### Searching crystals that contain phosphorus for a target mean nearest-neighbour distance

Calculations with PET-OMat-S in UPET, made for one candidate at a time, are to find which of 14 crystals that contain phosphorus has a mean nearest-neighbour distance of 2.6233 Å, within 0.0200 Å. The mean atomic mass of each candidate is already known and is listed below.

```
candidate	structure	mean atomic mass (u)
MgVAsP	P-6m2	45
Co8PN	P-42m	52
Al5In3P4N4	Cm	41
Mn3Ru3AsP2	P-62m	67
SiPbP2	I-42d	74
Al2Ga2AsP3	Pm	45
Ta2NbMoP4	Pm	84
Y2Sc2AlPN4	Imm2	38
In4SbAs2P	Cm	95
TaNbP2	Pmm2	84
Al5Sb3AsP	Cm	61
La2ZnP2Te	P-6m2	89
Al5GaP5N	Cm	31
TaAgP2	R-3m	88
```

For crystals that contain phosphorus, previous results indicate that the mean nearest-neighbour distance is mostly larger where the mean atomic mass is higher. The search uses this to select candidates.

The calculation for the first candidate, Al2Ga2AsP3, yields 2.3949 Å.

To raise the value, a crystal with a higher mean atomic mass is needed. Mn3Ru3AsP2, with 67 u, gives 2.4165 Å.

The value falls short of the target, so the search moves to a higher mean atomic mass, taking La2ZnP2Te (89 u). Its result is 2.6394 Å.

This crystal meets the target, and the search ends after three runs.